Finding the strain along [001] under uniaxial stress at which Ca2SnO4 (Pbam) reaches a target volume per atom

The volume per atom of Ca2SnO4 (Pbam) depends on the strain along [001] under uniaxial stress. Runs with PBE+D3 in SIESTA 5.4.2 are used to find where it comes to 13.36 Å³, within 0.01 Å³. Runs can only be done at -1.5, -1, -0.5 and 0 %. Nothing in between is available.

At -0.5 %, the first calculation yields 13.34 Å³. So far the result is too low. It is known that stretching a crystal usually gives it more volume. This points to 0 % as the next setting, and it gives 13.37 Å³. The target of 13.36 Å³ is met within the tolerance, and the search finishes after two runs.